## Share of Sb replaced by Bi as a control on the lattice parameter a of TaFeSb (half-Heusler)

The task is to find the share of Sb replaced by Bi at which TaFeSb (half-Heusler) has a lattice parameter a of 5.9302 Å, to within 0.0060 Å. The calculations use PBEsol in VASP. The calculations can be set up for the following settings and no others: 0, 25, 50, 75 and 100 %.

At 75 %, the first calculation yields 5.9771 Å.
Too high, but a single point does not tell the direction. The second run, at 100 %, gives 6.0070 Å.
A straight line through the last two runs reaches the target at about 36 %. The nearest available setting is 25 %, which gives 5.9171 Å.
The results at 25 % and 75 % lie on either side of the target. The run at 50 %, between them, yields 5.9470 Å.
No available setting meets the target of 5.9302 Å. It lies between the results for the neighbouring settings 25 % and 50 %, but both miss the tolerance. The best of the two is 25 %, which gives 5.9171 Å. Linear interpolation places the target near 36 %.